I wanted to find the biaxial strain in the (11-20) plane at which BP (wurtzite) had a volume per atom of 11.314 Å³, to within 0.040 Å³, and ran WC calculations in GPAW to find it. I was limited to runs at -3.6, -2.4, -1.2 and 0 %, so no intermediate settings were tried.

The starting point was 0 %, and the run there gave 11.563 Å³. Since stretching a crystal usually gives it more volume and the current value was too high, the next run went to -2.4 %. That run gave 11.085 Å³.

A linear estimate from the previous two points gave about -1.3 %. I ran the nearest available setting, -1.2 %, which gave 11.320 Å³. Since that was close enough to 11.314 Å³, no further runs were needed.